The question in this part is which of 13 crystals of space group I4_1/amd has a volume per atom of 13.47 Å³, within 0.90 Å³, where the volume per atom is calculated for one candidate at a time with r2SCAN in the unnamed code. The following table gives the mean atomic mass of each candidate, which was known before the search.

| candidate | mean atomic mass (u) |
|---|---|
| Ge | 73 |
| Ga | 70 |
| Mo2N | 69 |
| Te | 128 |
| As2Se | 76 |
| As2Te | 92 |
| Fe | 56 |
| TlSbO2 | 90 |
| Sr | 88 |
| ZrN2 | 40 |
| Bi2Te | 182 |
| SnO2 | 50 |
| Cd | 112 |

Among crystals of space group I4_1/amd, previous results suggest that when the mean atomic mass is higher, the volume per atom is mostly larger too, so this relation was used to select candidates.

The first candidate is TlSbO2, whose volume per atom comes out as 17.38 Å³. Since the result is too high, I chose a crystal with a lower mean atomic mass next, namely As2Se (76 u), and it gives 21.59 Å³. The value for As2Se moved away from the target instead of toward it, so the mean atomic mass is not the whole story, and further candidates were tried. Since the result is too high, I chose a crystal with a lower mean atomic mass next, namely SnO2 (50 u), and it gives 13.60 Å³. As this falls within the allowed deviation from 13.47 Å³, this crystal is the one that was sought, and the search stopped here.